Finding the share of In replaced by Al that gives In4BP5 (Cm) a set density

Using r2SCAN in VASP 6.6.1, we searched for the share of In replaced by Al giving a density of 2.5 g/cm³ for In4BP5 (Cm), to within 0.1 g/cm³. The available runs covered 0, 25, 50, 75 and 100 % and no other settings.

The search began at 25 %, with a result of 4.2 g/cm³. As the value was too high and the direction unclear, we made a second run at 75 %. The result was 3.1 g/cm³.

The last step went the right way but not far enough, so the next run was at 100 %. It gave 2.4 g/cm³. This was within the tolerance, and the search ended after three runs.

The runs described above are summarised below in chronological order.

\begin{tabular}{lr}
\hline
share replaced (\%) & density (g/cm³) \\
\hline
25 & 4.2 \\
75 & 3.1 \\
100 & 2.4 \\
\hline
\end{tabular}